Pressure as a means of setting the lattice parameter a of GeAs2Te2S2 (Cm)

For GeAs2Te2S2 (Cm), we seek the pressure that yields a lattice parameter a of 11.557 Å to within 0.060 Å, by means of LDA calculations in CP2K. The settings considered here are limited to 0, 2, 4 and 6 GPa.

The first calculation, at 0 GPa, gives 12.735 Å. The present value is too high. Because pressure usually shortens the lattice parameters, the appropriate next setting is 2 GPa, and this yields 12.369 Å. A straight line through the last two runs reaches the target at approximately 6.4 GPa. The nearest available setting, 6 GPa, gives 11.543 Å. The result agrees with 11.557 Å to within the tolerance, so the search ends here, after three runs in total.

For reference, the complete set of runs is given below in order of execution.

```
pressure (GPa),a (Å)
0,12.735
2,12.369
6,11.543
```